### Selecting a candidate by effective hole mass from crystals that contain magnesium

Using SIESTA 5.4.2 with WC, 12 crystals that contain magnesium are screened one at a time for an effective hole mass of 0.112 mₑ, within 0.020 mₑ.

Known values of the minimum direct gap, from earlier calculations, are as follows.

| candidate | structure | minimum direct gap (eV) |
|---|---|---|
| MgCd3Te4 | Amm2 | 1.0 |
| MgGeAs2 | I-42d | 0.5 |
| MgGeN2 | R-3m | 2.5 |
| MgS | P6_3mc | 3.3 |
| MgZn2Cd2S5 | R3m | 1.6 |
| MgS3 | P-42_1m | 1.4 |
| MgZnTeSe | Pmm2 | 1.3 |
| CaMgNCl | I-4m2 | 1.4 |
| Mg2HgTe2Se | P3m1 | 0.8 |
| Mg3HgTe2S2 | P3m1 | 0.7 |
| MgZn2SeS2 | I-4m2 | 2.0 |
| Mg3Pb3Se2S4 | Cm | 1.3 |

Within crystals that contain magnesium, the minimum direct gap and the effective hole mass have tended to rise together: those with a larger minimum direct gap mostly have a larger effective hole mass. This informs the choice. First up is CaMgNCl, at 1.124 mₑ. That is too high, so a crystal with a smaller minimum direct gap is next: MgGeAs2, with a minimum direct gap of 0.5 eV. It gives 0.110 mₑ. The crystal meets the requirement, so no further candidates are checked. Total: two runs.